## Search over the strain along [110] under uniaxial stress for a target maximum zone-centre phonon frequency without LO shift of GaCuS2 (I-42d)

Calculations with r2SCAN in the unnamed plane-wave code are used to find the strain along [110] under uniaxial stress at which GaCuS2 (I-42d) has a maximum zone-centre phonon frequency without LO shift of 366.2 cm⁻¹, to within 0.4 cm⁻¹. No settings other than -3, -2, -1 and 0 % were considered in the runs.

The first calculation, at 0 %, results in 360.8 cm⁻¹.
The first run was made at the extreme setting and gave a value that is too low, so only settings on one side remain. The next run, at -1 %, gives 363.6 cm⁻¹.
Linear estimation from the last two results gives about -1.9 %. At -2 %, the nearest setting available, 366.3 cm⁻¹ is obtained.
The target of 366.2 cm⁻¹ is met within the tolerance, and the search is stopped.